## Finding the strain along [0001] under uniaxial stress at which CuScO2 (R-3m) reaches a chosen mean nearest-neighbour distance

The aim here is to find the strain along [0001] under uniaxial stress at which the mean nearest-neighbour distance of CuScO2 (R-3m) reaches 1.933 Å, within 0.002 Å. This is done with calculations using rigid-ion Morse in LAMMPS. Only a fixed set of settings is available for the runs, namely -1.2, 0, +1.2 and +2.4 %.

A first run is made at +2.4 %, and it gives 1.948 Å. Because stretching a crystal usually moves its atoms apart, and the value at this point is too high, it makes sense to move to +1.2 %. This run gave 1.933 Å. This meets the target of 1.933 Å within the tolerance, and the search ends.